**Finding the right biaxial strain in the (11-20) plane for a chosen mean nearest-neighbour distance in Mg4Zn3O7 (R3m)**

We want the biaxial strain in the (11-20) plane at which Mg4Zn3O7 (R3m) has a mean nearest-neighbour distance of 2.08 Å, to within 0.01 Å, and we find it with CHGNet 0.3.0 calculations in the chgnet package. The choice is limited to the settings that can actually be calculated, namely -4.5, -3, -1.5 and 0 %.

The first run, at 0 %, gives 2.13 Å.

Physics gives a clear hint here, since stretching a crystal usually moves its atoms apart. As the value so far is too high, the next step is −1.5 %, which yields 2.11 Å.

The result moved toward the target without reaching it. A run further on, at −3 %, gives 2.07 Å.

This meets the target of 2.08 Å within the tolerance, so no further runs are needed. In all, the search took three runs.

If we interpolate between the runs, exactly 2.08 Å falls at about −2.62 %.